Lattice parameter a of AlGaSbAs (R3m) as a function of pressure

At which pressure does the lattice parameter a of AlGaSbAs (R3m) reach 4.223 Å, within 0.003 Å? PBE calculations in VASP answer this. The answer is limited to the computed settings, which are 0, 1, 2 and 3 GPa.

Starting at 3 GPa, the run gives 4.154 Å. The last result is too low. As pressure usually shortens the lattice parameters, the next candidate is 2 GPa, whose run gives 4.175 Å.

Drawing a straight line through the last two runs puts the target near -0.3 GPa. The closest available setting is 0 GPa, which gives 4.223 Å. The result lies within the tolerance, and the search stops here.